Calculations with PBE+U, run in GPAW, are used to find the strain along [0001] under uniaxial stress that brings the transverse strain of ScGaCu2O4 (P-3m1) to -0.252 %, allowing 0.050 % either way. Only certain settings are open to the calculations here, namely -1.6, -0.8, +0.8 and +1.6 %.

The first run, at +1.6 %, gives -0.479 %. So far the value is too low. Since a crystal that is stretched in one direction usually shrinks across it, the next setting to try is +0.8 %, which gives -0.247 %.

The result is within the tolerance, so the search finishes after two runs. Exactly -0.252 % would come at roughly +0.817 %, to judge by interpolating between the runs.